**Search among crystals that contain beryllium for a specified value of the band gap**

Calculations with PBEsol in Quantum ESPRESSO 7.5 are used to find, among 10 crystals that contain beryllium, a crystal whose band gap equals 6.13 eV to within 0.10 eV. Only one candidate is calculated at a time.

Earlier calculations provide the formation energy of every candidate, as summarised in the table below.

| candidate | formation energy (eV/atom) |
|---|---|
| Ca2BeN2 (I4/mmm) | -1.068 |
| BeSe (wurtzite) | -0.805 |
| ZnBeS2 (P3m1) | -0.917 |
| Be3CdO4 (Pm) | -2.169 |
| Ta2Be (I4/mcm) | -0.148 |
| BeS (zinc blende) | -1.116 |
| MgBe2B2O6 (Pnnm) | -2.443 |
| Be5SeS4 (I-4m2) | -1.044 |
| ZnBeCdTe3 (P3m1) | -0.310 |
| BeMoO4 (I-4) | -2.271 |

Candidates were chosen with reference to earlier results for crystals that contain beryllium, which show that a higher formation energy mostly goes with a smaller band gap.

1. The search is started with Be3CdO4, which gives 1.72 eV.
2. With the result below the target, MgBe2B2O6 is selected next for its lower formation energy of -2.443 eV/atom. This yields 6.07 eV.

As this value lies within the tolerance of the target, the search among the crystals was concluded with this candidate.